The question is at which biaxial strain in the (0001) plane the in-plane stress of LaGa2 (P6/mmm) reaches −2.20 GPa, within 0.20 GPa. We answer it with PET-OMat-S calculations in UPET. For this question, the choice is limited to -1.5, -0.75, +0.75 and +1.5 %, since those are the only settings at which runs are possible.

Starting at +0.75 %, we obtain 1.03 GPa.

At this point the result is too high. It is known that more stretching needs more tensile stress. Following that, the next run uses −0.75 %, and the value there is −1.02 GPa.

The last two runs suggest, by a straight line, a setting of about −1.61 %. At −1.5 %, the closest available, the result is −2.31 GPa.

That meets the target within the tolerance, which ends the search after three runs.

The table below lists all runs described above, in the order in which they were made.

```
strain (%)  in-plane stress (GPa)
0.75                         1.03
−0.75                       −1.02
−1.5                        −2.31
```